The longitudinal speed of sound of crystals that contain magnesium and the choice of a crystal

A longitudinal speed of sound of 3.83 km/s, within 0.20 km/s, is sought among 15 crystals that contain magnesium, calculating the candidates one by one with MACE-MPA-0 in MACE.

The volume per atom of each candidate, known from earlier calculations, is listed below.

| candidate | structure | volume per atom (Å³) |
|---|---|---|
| MgGa3 | Cu3Au type | 18.692 |
| Mg3HgSeS3 | P3m1 | 25.222 |
| MgZnSe2 | P3m1 | 25.468 |
| CaMgGe4O10 | P1 | 11.397 |
| MgHfFe2Re2 | Pm | 15.496 |
| MgHf2O5 | Cmcm | 13.568 |
| MgZnHg2Te4 | Pmm2 | 34.598 |
| BaMg2P2 | P-3m1 | 24.952 |
| Mg2ZnHgO4 | P4mm | 11.830 |
| Mg3Cu4O7 | R3m | 11.942 |
| MgCd2Se2S | P2_1 | 27.820 |
| MgCu5O6 | P3m1 | 11.702 |
| Li4MgHg3 | Im-3m | 18.340 |
| MgCd4O5 | R3m | 16.055 |
| Mg3SiGe2P3N3 | P31m | 16.238 |

Earlier results for crystals that contain magnesium show that those with a larger volume per atom mostly have a lower longitudinal speed of sound. The choice of candidate follows this rule.

1. The calculation for MgZnHg2Te4, taken first, yields 3.06 km/s.
2. Since the result is too low, MgCd2Se2S is taken next, with its smaller volume per atom of 27.820 Å³. It gives 3.84 km/s.

This is the crystal in question, and no further candidates need be examined.